To find the biaxial strain in the (001) plane at which NbWO4 (Cmmm) has a mean nearest-neighbour distance of 2.031 Å (within 0.002 Å), I ran PBE calculations in VASP 6.6.1. The set of possible settings is fixed: -0.8, 0, +0.8 and +1.6 %.

Starting at 0 %, the result is 2.009 Å. So far the value is too low. The next setting follows from the fact that stretching a crystal usually moves its atoms apart, which points to +0.8 %. Its result is 2.022 Å. A linear estimate from the last two points puts the target near +1.35 %. The closest setting that can be run is +1.6 %, and it gives 2.032 Å. The value is acceptably close to 2.031 Å, so no further runs are needed.